Search over biaxial strain in the (100) plane for a wanted minimum direct gap of W4SeS7 (Cm)

Calculations with GFN1-xTB in tblite 0.8.0 were used to find the biaxial strain in the (100) plane at which W4SeS7 (Cm) has a minimum direct gap of 1.81 eV, within 0.02 eV. Before these calculations, the structures were relaxed with PBE+D3(BJ). The answer has to be looked for among -3.6, -2.4, -1.2 and 0 %, since runs are possible at these settings only.

A first run was made at -3.6 % and gave 1.63 eV. Since the first run already used an extreme setting and its value came out too low, the search could only continue in one direction. The next run was made at -2.4 %, which gave 1.75 eV. The step brought the value closer, but not close enough, so -1.2 % was tried next, further in the same direction. It gave 1.86 eV. The search ended without a suitable setting. The results for -2.4 % and -1.2 %, which are neighbours among the available settings, enclose the target of 1.81 eV, yet both lie outside the tolerance. -1.2 % comes closest, at 1.86 eV, and linear interpolation between the two gives about -1.7 % for the target.